Among 12 films that contain indium, we want the one that reaches a surface energy of 1.649 J/m², within 0.060 J/m². We compute the surface energy with PET-OMAD-S in UPET 0.3.1, one crystal after another. We know the mean nearest-neighbour distance of every candidate from earlier calculations. The table shows them.

```
candidate          crystal structure    film  mean nearest-neighbour distance (Å)
In2PBr(100)                   Pmn2_1   8.3 Å                                2.607
AlIn4P5(100)                    Imm2   4.1 Å                                2.420
AlGa2In2P5(11-20)                R3m   6.0 Å                                2.392
AlIn2SbAs2(11-20)               P3m1   8.6 Å                                2.582
Ti3In(0001)                 P6_3/mmc   4.7 Å                                2.732
YAlInN3(11-20)                  P3m1   6.5 Å                                2.047
In2AuSb2(001)                   P2/c  11.4 Å                                2.763
AlIn3As2P2(010)                   Cm   4.1 Å                                2.442
InAuTe2(11-20)                   R3m   9.3 Å                                2.716
Al2GaInO6(10-10)               P-3m1  10.9 Å                                1.893
InN(001)                   rock salt   4.7 Å                                2.287
Y2ScInN4(11-20)                 R-3m   8.5 Å                                2.211
```

Among films that contain indium, a larger mean nearest-neighbour distance mostly goes with a lower surface energy, judging by earlier results. That guides our choice here.

1. We begin with AlIn4P5(100) and get 0.636 J/m².
2. That lands too low. We choose YAlInN3(11-20), which has a smaller mean nearest-neighbour distance of 2.047 Å, and get 1.627 J/m².

This crystal fits 1.649 J/m², and the search ends here after two runs.